Looking for a band gap of 2.401 eV within 0.100 eV among 12 crystals that contain magnesium, calculating one candidate at a time with PBE in GPAW 26.7.0. Before these calculations, all structures had been relaxed with r2SCAN. The mean atomic mass of each candidate is already known:

\begin{tabular}{lrr}
\hline
candidate & structure & mean atomic mass (u) \\
\hline
Mg2PCl & P-6m2 & 29 \\
MgHg4S5 & I-4 & 99 \\
MgHfCdGeO6 & R3 & 48 \\
MgHg3 & Cu3Au type & 157 \\
Mg3Zn2BeCd2S8 & Cmm2 & 43 \\
MgO & rock salt & 20 \\
MgTe & wurtzite & 76 \\
MgAl2C2 & P-3m1 & 20 \\
MgTi2ZnO6 & C2/c & 28 \\
MgCd2HgS4 & P3m1 & 72 \\
Mg2ZnCdSe2S2 & Cm & 56 \\
KMgBi & P4/nmm & 91 \\
\hline
\end{tabular}

Earlier results for crystals that contain magnesium show that those with a higher mean atomic mass mostly have a smaller band gap, which helps pick the next candidate.

Run 1 is KMgBi, and the band gap comes out as 0.530 eV. That falls short. Trying a lower mean atomic mass with Mg3Zn2BeCd2S8 (43 u) gives 2.401 eV. This one fits 2.401 eV within the tolerance, so the search ends here after two runs.